**Looking among crystals of space group P4mm that contain oxygen for a given mean nearest-neighbour distance**

The target is a mean nearest-neighbour distance of 2.016 Å, within 0.010 Å, and the candidates are 10 crystals of space group P4mm that contain oxygen. Calculations with PBEsol in VASP are run for one of them at a time.

We already know the mean atomic mass of all candidates, as follows.

```
candidate     mean atomic mass (u)
MgHfO3                        50.2
LaCu2BiSe2O2                  83.1
CoAsO3                        36.4
Mg2HfTiO6                     37.1
SrCaRuSnO6                    44.3
SrMgTi2O6                     30.4
CuAsO2                        42.6
NiSbO3                        45.7
TaNb2AsO10                    43.0
SrHfO3                        62.8
```

In earlier results for crystals of space group P4mm that contain oxygen, the mean atomic mass and the mean nearest-neighbour distance mostly rise together: a higher mean atomic mass tends to come with a larger mean nearest-neighbour distance. This informs which candidate we take. The search begins with TaNb2AsO10, whose mean nearest-neighbour distance turns out to be 1.839 Å. We are below the target, so we move to a higher mean atomic mass and take MgHfO3 (50.2 u). The result is 2.010 Å. That matches the target of 2.016 Å, so this crystal is the one sought.